### Finding the biaxial strain in the (010) plane that gives Si2GeC (Cm) a chosen density

The goal is to find the biaxial strain in the (010) plane that gives Si2GeC (Cm) a density of 3.63 g/cm³, within 0.01 g/cm³. Calculations with GFN1-xTB in tblite are used for this. The set of possible settings is -3.6, -2.4, -1.2 and 0 %, and no others can be run.

The first calculation is at 0 %. The result is 3.61 g/cm³.

So far the result is too low. Since stretching a crystal usually lowers its density, the next setting should be -2.4 %. The run with -2.4 % gives 3.73 g/cm³.

The target lies between the results at -2.4 % and 0 %. So the next run is at -1.2 %, between them. It gives 3.67 g/cm³.

The settings -1.2 % and 0 % are neighbours. The target of 3.63 g/cm³ lies between their results. Neither result is within the tolerance. The closest one is 0 %, with 3.61 g/cm³. A straight line between the two results reaches the target at about -0.4 %.